The aim is to find the pressure at which Si7GeC6 (R3m) has a density of 3.37 g/cm³, to within 0.01 g/cm³. Calculations use rev-vdW-DF2 in VASP 6.6.1. Runs are possible only at 0, 1.5, 3 and 6 GPa.

At 1.5 GPa, the first run gives 3.41 g/cm³.

So far the value is too high. We know that pressure raises the density. The search therefore moves to 0 GPa and obtains 3.37 g/cm³.

This is within the tolerance, so the search ends.